**Films with (11-20) faces with a prescribed density of states near the Fermi level**

A density of states near the Fermi level of 0.387 states/eV per atom, within 0.040 states/eV per atom, is sought among 10 films with (11-20) faces, calculating the candidates one by one with PBEsol in VASP 6.6.1.

Earlier calculations give the mean nearest-neighbour distance of each candidate, as listed in the table below.

```
candidate        crystal structure                    film  mean nearest-neighbour distance (Å)
HfTaC2(11-20)                 R-3m                   9.6 Å                               2.1663
Sc2Zr3(11-20)                    –  8 Å, Sc at the surface                               3.0139
ZrTi2(11-20)                 P-6m2                   9.4 Å                               2.7395
TiRh(11-20)                WC type                   8.6 Å                               2.5830
MgFeO2(11-20)                 R-3m                   7.4 Å                               2.0183
ScCu2IN2(11-20)              P-6m2                   8.1 Å                               2.0804
CoCu(11-20)                   R-3m                   6.1 Å                               2.3678
ZnSnN2(11-20)                P-6m2                   5.4 Å                               2.0495
CrCdSe2(11-20)                 R3m                   8.3 Å                               2.4938
ZrMoN2(11-20)                P-6m2                   8.8 Å                               2.1073
```

The choice is guided by earlier results for films with (11-20) faces, in which the density of states near the Fermi level is mostly higher where the mean nearest-neighbour distance is larger.

For ZrMoN2(11-20), the first candidate, the density of states near the Fermi level comes out as 0.498 states/eV per atom. Since the result lies above the target, the next candidate should have a smaller mean nearest-neighbour distance. The choice is MgFeO2(11-20) (2.0183 Å), giving 0.360 states/eV per atom. This crystal is therefore the one sought, found after two runs.